### Looking for the right entropy at 298 K among crystals of space group I4/mmm

Among 15 crystals of space group I4/mmm, we calculate the entropy at 298 K of one candidate at a time with PET-OMAD-S in UPET, looking for one within 1 J/(K·mol of atoms) of 37 J/(K·mol of atoms).

Previous calculations provide a starting point: the volume per atom of each candidate, shown here.

| candidate | volume per atom (Å³) |
|---|---|
| LuAu2 | 19.45 |
| LaRh2Si2 | 17.13 |
| Al3W2 | 15.30 |
| YAg2 | 20.47 |
| CaRu2Ge2 | 17.68 |
| Ca2ZnN2 | 15.62 |
| SrPd2Si2 | 18.06 |
| Al3Ag | 16.39 |
| BaPd2P2 | 18.37 |
| SrAg2Si2 | 19.53 |
| Nb2Mo | 16.73 |
| ScCo2Si2 | 13.23 |
| Ca2Bi | 32.01 |
| ScAu2 | 17.80 |
| Ti4Al3Cu | 15.24 |

Past results for crystals of space group I4/mmm point the way, since a larger volume per atom in these crystals has mostly come with a higher entropy at 298 K. LuAu2 goes first, and its entropy at 298 K comes out at 49 J/(K·mol of atoms). The value lies above the target. A crystal with a smaller volume per atom should help, so ScCo2Si2 (13.23 Å³) is next, giving 22 J/(K·mol of atoms). A straight line through the last two results puts the target at a volume per atom of about 16.69 Å³. Of the crystals left, Nb2Mo comes closest, at 16.73 Å³, and it gives 32 J/(K·mol of atoms). The linear estimate from the last two results is a volume per atom of about 18.48 Å³. That makes BaPd2P2, with 18.37 Å³, the nearest remaining match, and it gives 37 J/(K·mol of atoms). So this is the crystal we set out to find, and it took four runs to get there.